The objective was a refractive index of 1.909, within 0.040, from one of 14 crystals that contain barium. Candidates were calculated one after another in VASP with PBEsol.

Previously calculated band gaps of the candidates are listed below.

<table>
<tr><th>candidate</th><th>structure</th><th>band gap (eV)</th></tr>
<tr><td>Ba4SO3</td><td>Pm-3m</td><td>1.798</td></tr>
<tr><td>BaMg2P2</td><td>P-3m1</td><td>1.094</td></tr>
<tr><td>BaHf2SnO6</td><td>Pmm2</td><td>3.155</td></tr>
<tr><td>Ba2LaSbO6</td><td>R-3</td><td>4.081</td></tr>
<tr><td>Ba2LuSbO6</td><td>Fm-3m</td><td>3.486</td></tr>
<tr><td>Ba2SO</td><td>P4/mmm</td><td>1.528</td></tr>
<tr><td>KBaHfNbO6</td><td>F-43m</td><td>2.406</td></tr>
<tr><td>BaSrZr2O6</td><td>I-42m</td><td>3.504</td></tr>
<tr><td>BaSrTi2O6</td><td>Imm2</td><td>1.964</td></tr>
<tr><td>BaMoO4</td><td>I4_1/a</td><td>4.019</td></tr>
<tr><td>Ba3CdF8</td><td>Pm-3m</td><td>4.598</td></tr>
<tr><td>BaNaF3</td><td>cubic perovskite</td><td>6.091</td></tr>
<tr><td>Ba2LaTaO6</td><td>C2/m</td><td>3.585</td></tr>
<tr><td>Ba2TaSbO6</td><td>R-3</td><td>1.659</td></tr>
</table>

Previous results for crystals that contain barium had shown that a larger band gap was mostly accompanied by a lower refractive index, and the next pick was based on this.

The first candidate was BaNaF3, with a refractive index of 1.585. To bring the value up, a smaller band gap was needed. Ba3CdF8, at 4.598 eV, was calculated and returned 1.591. Since the value fell short of the target, BaHf2SnO6 was chosen for its smaller band gap of 3.155 eV. The result was 2.302. Drawing a straight line through the last two points gave a band gap of about 3.953 eV. BaMoO4, with 4.019 eV, was nearest among those left and yielded 1.918. This crystal matched the requirement, and the search ended after four runs.